At which pressure does the volume per atom of AlInO3 (P6_3/mmc) reach 10.62 Å³, within 0.02 Å³? We answer this with PBEsol+D3(BJ) calculations in SIESTA. The accessible settings are restricted to 0, 3, 6 and 9 GPa.

The first run, at 0 GPa, gives 10.92 Å³. The result so far is too high. Given that pressure lowers the volume per atom, 3 GPa is run next and yields 10.76 Å³. The linear estimate is about 5.6 GPa. Its nearest available setting, 6 GPa, returns 10.61 Å³. This satisfies the tolerance, and the search is complete after three runs.